## Screening crystals that contain lead by formation energy

Goal: among 14 crystals that contain lead, one with a formation energy of -1.22 eV/atom, within 0.05 eV/atom. The formation energy is calculated per candidate with PBEsol in VASP 6.6.1. The table below lists the volume per atom of each candidate from earlier calculations.

| candidate | structure | volume per atom (Å³) |
|---|---|---|
| BaSrPb2S6 | I-42m | 27.929 |
| KScPb2S6 | Amm2 | 29.773 |
| Pb2SeS | Pmm2 | 27.098 |
| Cu2SiPbO6 | R3 | 10.322 |
| CaPbO3 | cubic perovskite | 14.791 |
| BaPbPBr | Pmm2 | 42.556 |
| Pb4TeSeS2 | Fmm2 | 30.578 |
| Li2ZrPbSe4 | Pmm2 | 22.900 |
| VPbSeO2 | P4/mmm | 15.434 |
| MgPbSe2 | P3m1 | 31.588 |
| TiRuPb4O8 | Cmmm | 13.846 |
| BaZr3Pb2O9 | Amm2 | 14.561 |
| GeSnPb2 | P-4m2 | 34.765 |
| SnPb4Te4S | C2/m | 31.261 |

Within crystals that contain lead, earlier results show that the formation energy is mostly higher when the volume per atom is larger. Candidates are chosen with this in mind.

The first candidate is KScPb2S6. Its formation energy comes out as -0.67 eV/atom. We need a lower value and therefore a smaller volume per atom. The next candidate, Pb2SeS (27.098 Å³), yields -0.53 eV/atom. The result for Pb2SeS moved away from the target, against the rule of thumb. The volume per atom is therefore not all that counts, and the search goes on. We need a lower value and therefore a smaller volume per atom. The next candidate, VPbSeO2 (15.434 Å³), yields -1.25 eV/atom. With this result the target of -1.22 eV/atom is met, and the search among the crystals is complete.